The aim was to find the share of Al replaced by B for which the density of GaAl3As4 (P-43m) equals 4.82 g/cm³ to within 0.06 g/cm³. To this end, PBEsol calculations were run with VASP 6.6.1. The accessible settings are restricted to 0, 33.3, 66.7 and 100 %, and no runs are possible at any other value.

The first run, at 0 %, gave 4.09 g/cm³. A value below the target was obtained in the first run, which used a setting at one end of the range. The search is therefore continued on the one remaining side, with 33.3 %. The result is 4.44 g/cm³.

A straight line through the last two runs reaches the target at about 69 %. The nearest available setting, 66.7 %, was used next and gave 4.84 g/cm³. The target of 4.82 g/cm³ is thus met within the tolerance, and the search is ended after three runs.